# Mean nearest-neighbour distance of BaNbO3 (cubic perovskite) as a function of share of Nb replaced by Hf

At which share of Nb replaced by Hf does the mean nearest-neighbour distance of BaNbO3 (cubic perovskite) come to 2.2646 Å, within 0.0004 Å? Runs with MACE-MPA-0 in MACE were made to find out. Runs were possible only at the following settings: 0, 25, 50 and 75 %.

At 25 %, the first run gave 2.2541 Å.

The value was too low. With only one run, the direction was unknown, so a second run followed at 75 %, giving 2.2644 Å.

The result fell within the tolerance, and no further runs were needed.